# Adjusting the strain normal to the plane of Mg4TeSe3 (Pm-3m) by varying the biaxial strain in the (111) plane

Here the aim is to adjust the biaxial strain in the (111) plane until the strain normal to the plane of Mg4TeSe3 (Pm-3m) comes within 0.1 % of -1.2 %. Each run is a calculation with HSE06 in VASP. It should be kept in mind that runs are possible at -2, -1, +1 and +2 % and at no other settings.

We begin at +1 % and obtain -0.6 %. The current value is too high. From physics we expect the following: a crystal that is stretched in a plane usually gets thinner across it. Following this, we continue with +2 % and obtain -1.2 %. This is within the tolerance of the target, so the search ends here after two runs.